The aim is to find, among 13 crystals of three elements, one whose volume per atom equals 18.968 Å³ within 0.600 Å³. Candidates are calculated one at a time with MACE-MPA-0, using MACE. The table below gives the known mean atomic mass for every candidate.

| candidate | structure | mean atomic mass (u) |
|---|---|---|
| LaMn2Ge2 | I4/mmm | 78.81 |
| KLaO2 | R-3m | 52.50 |
| La2Zn3Pt3 | Amm2 | 132.40 |
| SrAg2As2 | I4/mmm | 90.64 |
| Ga2Ge2O7 | Fd-3m | 36.06 |
| Al2GaN3 | Immm | 27.62 |
| Li2ZnGe | F-43m | 37.97 |
| Sc2AlBi3 | P-6m2 | 123.97 |
| MgHfO3 | R3c | 50.16 |
| Co3RuSi8 | Pm-3m | 41.88 |
| CoPt3Ge4 | Pm | 116.84 |
| AlB4N5 | R3m | 14.03 |
| Ga2TeS | R-3m | 74.78 |

Earlier results for crystals of three elements link a higher mean atomic mass to a larger volume per atom in most cases, and the candidates are chosen accordingly.

The first candidate is AlB4N5, with a calculated volume per atom of 6.849 Å³. The value is too low. We therefore turn to SrAg2As2, whose mean atomic mass is higher at 90.64 u, and obtain 22.745 Å³. Linear estimation from the last two results points to a mean atomic mass of about 72.44 u. We take Ga2TeS, whose mean atomic mass of 74.78 u is the closest available, and obtain 22.545 Å³. Being above the target, the result calls for a lower mean atomic mass. The next candidate, KLaO2 at 52.50 u, gives 19.186 Å³. This matches the target of 18.968 Å³, so the search ends with this crystal.